### Finding the biaxial strain in the (001) plane that sets the volume per atom of InAgAsCl (I2_12_12_1)

We wish to know the biaxial strain in the (001) plane at which the volume per atom of InAgAsCl (I2_12_12_1) comes to 29.348 Å³, give or take 0.070 Å³. Calculations with PET-OMat-S, carried out in UPET, will settle the question. Only the settings -2, -1, 0, +1 and +2 % can be computed. Intermediate values are not available.

We begin at -1 % and obtain 29.748 Å³. Our value is too high at this stage. Since stretching a crystal usually gives it more volume, the next setting to try is -2 %, and it gives 29.376 Å³. This meets the target of 29.348 Å³ within the tolerance, and the search ends after two runs.